Finding the biaxial strain in the (001) plane that gives Pd (fcc) a desired density

Suppose we need the density of Pd (fcc) to be 11.96 g/cm³, within 0.01 g/cm³. Calculations with r2SCAN in VASP tell us which biaxial strain in the (001) plane achieves this. Calculations are available only at the following settings: -3, -2, -1 and 0 %.

We begin at 0 % and obtain 11.79 g/cm³.

With the result too low, we can rely on a simple physical fact: stretching a crystal usually lowers its density. The setting that this suggests next is -1 %, and it gives 11.85 g/cm³.

A straight line through the last two runs reaches the target at about -2.8 %. The nearest available setting is -3 %, which gives 11.96 g/cm³.

This is within the tolerance, so the search ends here after three runs.

Each run mentioned above appears in the table that follows, listed in the sequence in which it was made.

```
strain (%)  density (g/cm³)
0                     11.79
-1                    11.85
-3                    11.96
```